**Finding a crystal with the wanted substitution energy among arsenic-doped crystals**

We look for a crystal with a substitution energy of 0.7 eV, give or take 0.1 eV, among 12 arsenic-doped crystals. The substitution energy is computed for one candidate after another, with r2SCAN in the unnamed code. For each candidate, the change in volume per atom from earlier calculations is as follows.

```
candidate   crystal structure                      defect  change in volume (%)
TaAl3                  I4/mmm  As-doped, cell of 36 atoms                 0.172
Ti4Co7Ge6               Im-3m  As-doped, cell of 34 atoms                 0.067
TiO2                     Pnma  As-doped, cell of 24 atoms                 6.159
Y4TaN5                     I4  As-doped, cell of 40 atoms                 3.723
TaSiC2                   P3m1  As-doped, cell of 48 atoms                 2.617
ZrTi3Si8                 Amm2  As-doped, cell of 36 atoms                 0.592
Cu2GeS3                  Imm2  As-doped, cell of 30 atoms                 0.989
ZnAg2GeSe4                I-4  As-doped, cell of 32 atoms                -0.224
CdCu2GeS4              Pmn2_1  As-doped, cell of 32 atoms                 0.958
Nb2WSi3C6                P3m1  As-doped, cell of 48 atoms                 2.837
CdCu2SnSe4              I-42m  As-doped, cell of 32 atoms                -0.247
Ga4SnSb2Te              I-42m  As-doped, cell of 32 atoms                -1.994
```

Past results for arsenic-doped crystals point the way: a larger change in volume per atom has mostly come with a higher substitution energy, and the choice follows from that.

Our first calculation is for As-doped CdCu2GeS4 and gives 1.6 eV. Being too high, this points towards a smaller change in volume per atom. The candidate As-doped Ti4Co7Ge6, with a change in volume per atom of 0.067 %, gives -0.1 eV. A straight line through the last two results puts the target at a change in volume per atom of about 0.486 %. Of the candidates left, As-doped ZrTi3Si8 comes nearest (0.592 %), and it gives 0.3 eV. The search stops here without a match. Going by the results so far and the rule that guided the search, the crystal we are after should have a change in volume per atom between 0.592 % and 0.958 %, but none of the candidates not yet tried falls in that range. The closest result came from As-doped ZrTi3Si8, at 0.3 eV. This took three runs in total.